A search among crystals that contain cadmium for a prescribed transverse speed of sound

Using MACE at the MACE-MPA-0 level, we calculate the transverse speed of sound of 9 crystals that contain cadmium one at a time until a value of 4.390 km/s, within 0.060 km/s, is found. Each candidate is listed below together with its mean atomic mass, which is known beforehand.

```
candidate,structure,mean atomic mass (u)
MgCdSe2O8,C2/m,35.2
CdS,zinc blende,72.2
Zn4CdO5,R3m,45.4
CdCoO2,P4/mmm,50.8
CdCoO2,Pmmm,50.8
MgZnCd2Se2S2,P3m1,67.1
CaCd3C4O12,P-1,30.9
Mg4CdO5,R-3m,29.0
Mg4CdHgAs4,Pm,71.0
```

Previous results for crystals that contain cadmium reveal an inverse correlation: those with a higher mean atomic mass mostly exhibit a lower transverse speed of sound. This informs the order of evaluation.

1. The search starts with CdCoO2 (P4/mmm), yielding 3.191 km/s.
2. As this falls short of the target, a crystal with a lower mean atomic mass is chosen next: Mg4CdO5, with 29.0 u, which gives 4.360 km/s.

The result agrees with 4.390 km/s within the tolerance, so this crystal is the one sought.